Calculations with r2SCAN, run in the unnamed plane-wave code, were used to find the share of Cu replaced by Al that brings the volume per atom of ScCu (CsCl type) to 18.382 Å³, allowing a deviation of 0.100 Å³. Calculations for this entry are available only at 0, 25, 50, 75 and 100 %.

The search begins at 0 %, where the result is 16.948 Å³.

The opening run sat at the end of the available range and fell short of the target. Only one direction is left to try, so 50 % follows, with a result of 18.374 Å³. The result lies within the allowed deviation from the target, so the search ends after two runs.